This entry determines, by LDA calculations in VASP 6.6.1, the pressure at which Al3GaB2N6 (P3m1) attains a mean nearest-neighbour distance of 1.708 Å within 0.001 Å. The available settings are limited to 0, 4, 8 and 12 GPa. No other settings can be run.

At 0 GPa the result is 1.716 Å. Because pressure usually brings the atoms closer together, a value that is too high tells me which side to search. I choose 8 GPa and obtain 1.700 Å.

The linear estimate through the last two points is 4.0 GPa. Taking the nearest available setting, 4 GPa, I obtain 1.708 Å. The result falls inside the tolerance, and I stop the search at this point.